Share of O replaced by S required for a target lattice parameter b in MgZnCdO3 (Cmc2_1)

At which share of O replaced by S does the lattice parameter b of MgZnCdO3 (Cmc2_1) come to 20.74 Å, within 0.10 Å? Calculations with PBE in VASP 6.6.1 answer this. Only the settings 0, 16.7, 66.7, 83.3 and 100 % can be used for the calculations.

A first run at 0 % gives 18.11 Å.
The starting setting sat at the edge of what is available, and the value it produced is too low. That leaves only settings on one side. Running 16.7 % next gives 18.42 Å.
Going the same way, further than before, the run at 83.3 % gives 20.77 Å.
That result is close enough to 20.74 Å, and the search stops.